At which thickness of a film with (11-20) faces does the electron affinity of NaBiS2 (R-3m) come to 2.4 eV, within 0.1 eV? We answer this with HSE06@PBE runs in GPAW 26.7.0. The structures come from an earlier relaxation with r2SCAN, a different method from the one used here. We can run the calculations only at 4.1, 8.1, 12.2 and 16.3 Å.

We start at 16.3 Å and get 3.0 eV. At the extreme setting tried first, the value is too high, so only one direction is open. The next run takes 8.1 Å and returns 2.7 eV. We continue in the same direction, to 4.1 Å, since the last step falls short. Result: 2.4 eV. This meets the target of 2.4 eV, so no further runs are needed.